Finding a target minimum direct gap among crystals that contain aluminium

Among 10 crystals that contain aluminium, we look for a minimum direct gap of 0.32 eV. A deviation of up to 0.07 eV is accepted. Candidates are calculated one by one with WC, using GPAW. The structures used here come from an earlier relaxation with r2SCAN. The mean atomic mass is already known for each candidate. The table lists it.

```
candidate          mean atomic mass (u)
GaAlN2 (P-4m2)                    31.18
Sc3Al2InN6 (C2)                   32.31
Al2Ga3InN6 (Cm)                   38.50
AlIn3N4 (Pm)                      53.43
Sc2AlIn3N6 (Amm2)                 45.45
Al5AsP4 (Cm)                      33.37
Al6GaP7 (Cm)                      32.03
AlGa2In3N6 (Amm2)                 49.58
Al3SbAs2 (Cm)                     58.76
AlBiO3 (R3c)                      56.79
```

Earlier results for crystals that contain aluminium give a useful rule. A higher mean atomic mass mostly comes with a smaller minimum direct gap. So the mean atomic mass guides the choice.

1. We start with Al5AsP4. The result is 1.68 eV.
2. Above the target. Next candidate: AlIn3N4, with a higher mean atomic mass of 53.43 u. Result: 0.32 eV.

So this is the crystal we were looking for.